## A hunt through crystals of four elements for a target minimum direct gap

We are looking for a crystal with a minimum direct gap of 0.46 eV, within 0.04 eV, among 8 crystals of four elements. The minimum direct gap of each candidate is calculated with PBE+D3(BJ) in Quantum ESPRESSO, one by one. Before these calculations, the structures had been relaxed with LDA.

What we already know is the mean atomic mass of each crystal:

| candidate | mean atomic mass (u) |
|---|---|
| GaIn2AsP2 (Imm2) | 72.71 |
| AlIn2As2P (Cm) | 72.91 |
| In2BAsP2 (Imm2) | 62.89 |
| LiLa4AuO8 (Cmmm) | 63.40 |
| Ga2In4As3P3 (Cm) | 76.37 |
| LiLa4AgO8 (Cmmm) | 57.03 |
| AlIn3As3P (R3m) | 78.40 |
| LiLa4CuO8 (Cmmm) | 53.87 |

Past results for crystals of four elements point the way, since a higher mean atomic mass in these crystals has mostly come with a smaller minimum direct gap. The search begins with LiLa4AuO8, giving 1.55 eV. The result is above the target, so we turn to a crystal with a higher mean atomic mass, namely AlIn3As3P (78.40 u), which gives 0.44 eV. This crystal fits the target of 0.46 eV, and the search ends here.